Using GPAW with HSE06@PBE, candidates among 10 films with (0001) faces are calculated one by one until one has an ionisation energy of 2.622 eV, within 0.100 eV. Relaxation of the structures was done separately, with PBEsol, before the runs listed here. From previous calculations, the band gap of each candidate is listed below.

```
candidate      crystal structure                     film  band gap (eV)
Si2SeO3(0001)                  –   7 Å, Se at the surface           3.53
Al2O3(0001)                    –  11 Å, Al at the surface           6.57
Bi2O3(0001)                 R-3c                    4.6 Å           2.86
YIn3O6(0001)                   –   10 Å, Y at the surface           3.31
Y3GaO6(0001)                   –  10 Å, Ga at the surface           5.52
K3Sb(0001)              P6_3/mmc                    5.3 Å           0.98
CO2(0001)                      –    8 Å, O at the surface           7.59
Ga2Se3(0001)              P6_122                    9.6 Å           2.10
Si3N4(0001)               P6_3/m                    4.4 Å           2.66
Y2O3(0001)                  R-3c                    7.5 Å           4.28
```

Earlier results for films with (0001) faces show that those with a larger band gap mostly have a higher ionisation energy. This guides the choice.

First candidate: Y2O3(0001), with an ionisation energy of 5.407 eV. To bring the value down, Ga2Se3(0001) is chosen (band gap 2.10 eV, smaller). Result: 6.333 eV. Ga2Se3(0001) does not fit the trend and moves the value away from the target. The band gap cannot be the whole story. To bring the value down, K3Sb(0001) is chosen (band gap 0.98 eV, smaller). Result: 2.634 eV. This is the crystal that was looked for, so the search stops here.